Calculations with PBEsol in Quantum ESPRESSO 7.5 seek the share of N replaced by S at which the distance to the site's neighbours of TiNbN2 (I4_1/amd) equals 2.48 Å, within 0.02 Å. Calculations are available only at 0, 6.25, 12.5 and 25 %.

The first run is made at 0 %. The result is 2.15 Å. A result that is too low at an extreme setting leaves settings on one side only. The search therefore continued with 6.25 %. This run gave 2.38 Å. The value moved toward the target but did not reach it. So 12.5 % is tried next. It gives 2.41 Å. A linear estimate from the last two runs puts the target near 27.1 %. The closest setting is 25 %, which gives 2.49 Å. This is close enough to the target. The search took four runs in all.